### Screening crystals that contain sulfur by shear modulus

Search over 11 crystals that contain sulfur for a shear modulus of 19.6 GPa, within 0.5 GPa. One PET-MAD-S 1.6 calculation per candidate, run in UPET. Each candidate's volume per atom is already known from earlier calculations, as listed below.

```
candidate,structure,volume per atom (Å³)
Cu2ZnSnS4,I-42m,19.9
ZnSnSeS,P4/mmm,21.7
Mg2Zn3SeS4,R3m,21.5
CaWS4,I4_1/a,24.1
Mg4PbS5,I4/mmm,19.9
Ga2InCu3Se3S3,P31m,21.3
Mg3Cd5SeS7,R3m,24.8
ScAlGaInS6,Cm,22.4
Zn4CdTe2S3,R3m,24.2
Ag3TeC3S2N3,Cm,25.0
CuSbS2,P3m1,20.5
```

Earlier results for crystals that contain sulfur show that those with a larger volume per atom mostly have a lower shear modulus. This guides the choice of the next candidate.

First candidate: CaWS4, shear modulus 16.9 GPa. Below target. Next is ScAlGaInS6, with a smaller volume per atom of 22.4 Å³: 19.9 GPa. That is within the tolerance around the target of 19.6 GPa, so this crystal is the answer. The search took two runs.